Here it is shown how the biaxial strain in its plane can be found at which the maximum zone-centre phonon frequency without LO shift of FeBr2 (single layer) equals 218.4 cm⁻¹ to within 0.7 cm⁻¹. Each run is a calculation with r2SCAN in VASP 6.6.1. The choice of settings is limited, since a run can be set up only at 0, +1, +2 and +3 %.

The search is started at 0 %, where 233.5 cm⁻¹ is obtained. A value that is too high was found at the first setting, which lies at the edge of the available range. All remaining candidates are on one side of it. +2 % is therefore chosen, and the result is 223.6 cm⁻¹.

The next setting is found with a straight line through the last two runs, which meets the target at about +3.1 %. At +3 %, the nearest setting available, a value of 218.8 cm⁻¹ is obtained. This is within the tolerance, so the search is complete.